Reaching a chosen density in Ni2Pt2Si3Ge (Pm) by adjusting biaxial strain in the (100) plane

For Ni2Pt2Si3Ge (Pm), we search for the biaxial strain in the (100) plane that yields a density of 9.87 g/cm³, allowing a deviation of 0.02 g/cm³. Each trial is a calculation with MACE-MPA-0 in MACE. A run is possible at each of -2, -1, 0, +1 and +2 %, and these are the only settings we can use.

The search opens with a run at 0 %, and the result is 9.78 g/cm³.

The result up to this point is too low. It is known that stretching a crystal usually lowers its density, so the setting has to be shifted accordingly, and with -1 % the calculation gives 9.88 g/cm³.

That is within the tolerance around the target of 9.87 g/cm³, which brings the search to an end.